Among 12 crystals of space group R3m that contain nitrogen, we looked for one with a minimum direct gap of 5.3 eV, allowing 0.2 eV, and evaluated the candidates one by one with HSE06@PBE in GPAW. Each structure was first relaxed with r2SCAN, and these calculations started from the result. For each candidate the mean atomic mass was known beforehand, as the table shows.

```
candidate  mean atomic mass (u)
KNO3                      20.22
K2HN                      23.30
NaNO3                     17.00
Si2GeN4                   26.40
NaCNO                     16.25
GaInN2                    53.14
AgCNO                     37.47
AlBN2                     16.45
LiNO3                     13.79
LiCNO                     12.24
MgGeN2                    31.24
AgNO3                     33.97
```

For crystals of space group R3m that contain nitrogen, earlier results show a smaller minimum direct gap mostly where the mean atomic mass is higher, so this trend guides the search.

A first calculation for NaNO3 yields a minimum direct gap of 4.7 eV. The value is below the target, and the next candidate therefore has a lower mean atomic mass. For LiCNO, with 12.24 u, the result is 6.4 eV. Joining the last two results by a straight line suggests a mean atomic mass of roughly 15.32 u. The closest remaining candidate is NaCNO, at 16.25 u, which yields 6.1 eV. The result exceeds the target, so the next choice was AlBN2, with its higher mean atomic mass of 16.45 u. It gives 5.4 eV. AlBN2 gives 5.4 eV, which meets the target of 5.3 eV after four runs.